Using HSE06 in VASP, we search for the pressure at which the lattice parameter c of Mg2C3 (Pnnm) equals 3.55 Å within 0.01 Å. Runs are possible only at 0, 3, 6 and 12 GPa.

The first result, at 0 GPa, is 3.72 Å. So far the result is too high, and pressure usually shortens the lattice parameters. The search therefore moves to 3 GPa, giving 3.67 Å. A linear estimate from the last two runs puts the target near 10.2 GPa. We run at 12 GPa, the closest available setting, and get 3.55 Å. This is close enough to the target, and the search ends after three runs.